Biaxial strain in the (001) plane required for a target density in Co9Cu5 (Amm2)

This entry documents a search for the biaxial strain in the (001) plane at which Co9Cu5 (Amm2) attains a density of 9.02 g/cm³ (tolerance 0.02 g/cm³), using PBEsol in VASP 6.6.1. Calculations are available only at the following settings: 0, +1.2, +2.4 and +3.6 %.

Starting at 0 %, the value obtained is 9.40 g/cm³. As stretching a crystal usually lowers its density, and the value obtained so far was too high, the search continued with +1.2 %. The result was 9.27 g/cm³.

On a straight line through the last two results, the target lies at approximately +3.5 %. At +3.6 %, the closest available setting, the value is 9.02 g/cm³. As the result falls within the tolerance, the search is complete.